### Screening of crystals that contain scandium for a set effective hole mass

Among 10 crystals that contain scandium, a crystal with an effective hole mass of 3.7 mₑ, within 0.1 mₑ, is sought. Each effective hole mass comes from a PBEsol calculation in SIESTA, done one candidate after another.

Each candidate's band gap, known from earlier calculations, is given in the following table.

| candidate | structure | band gap (eV) |
|---|---|---|
| Sc3AlInN5 | Cm | 1.180 |
| Y6ScInN8 | R-3m | 0.297 |
| Sr2ScNbO6 | P4/mmm | 0.625 |
| KScF4 | I-4m2 | 5.944 |
| Sc2ZnS4 | spinel | 0.398 |
| ScInN2 | P-4m2 | 1.307 |
| Y2ScGaN4 | P2/m | 0.406 |
| LuScAl2O6 | I-42m | 3.022 |
| ScAl4Ga2InP8 | Pm | 1.038 |
| LaScO3 | R3c | 4.193 |

Guiding the choice here is a trend from earlier results for crystals that contain scandium, in which a larger band gap mostly comes with a larger effective hole mass.

LaScO3 is the first candidate. Its effective hole mass is 1.1 mₑ. KScF4 follows, as its band gap of 5.944 eV is larger and the last result was too low. The result is 3.7 mₑ. Here the result falls within the tolerance, identifying this crystal as the one looked for.